**Finding the thickness of a film with (110) faces that gives LaOF (half-Heusler) the wanted electron affinity**

We look for the thickness of a film with (110) faces at which LaOF (half-Heusler) has an electron affinity of 1.108 eV, within 0.008 eV, and run PBE calculations in VASP 6.6.1 to find it. The workflow accepts only 4.1, 6.1, 8.2 and 10.2 Å as settings, so the answer has to come from this list.

At 10.2 Å, the first calculation yields 1.069 eV.

Our first run sits at an extreme setting, and its value comes out too low. Only settings on one side remain, so we try 8.2 Å next, which gives 1.109 eV.

With this result inside the tolerance, the search is complete.